# Setting the minimum direct gap of GeSnSe2S2 (single layer) by variation of strain along a shortest lattice vector under uniaxial stress

A search was made for the strain along a shortest lattice vector under uniaxial stress that brought the minimum direct gap of GeSnSe2S2 (single layer) to 0.62 eV, within 0.01 eV, using calculations with r2SCAN in GPAW. No settings other than -2, -1, 0, +1 and +2 % could be used for the runs.

Starting at 0 %, the calculation gave a value of 0.68 eV.

Being too high, the result called for a second run, since one run alone did not indicate the direction. At −1 %, the value was 0.65 eV.

A linear estimate put the target at approximately −2.0 %. The closest setting that could be used was −2 %, where the result was 0.62 eV.

This value satisfied the tolerance set for the target, and the search finished after three runs in total.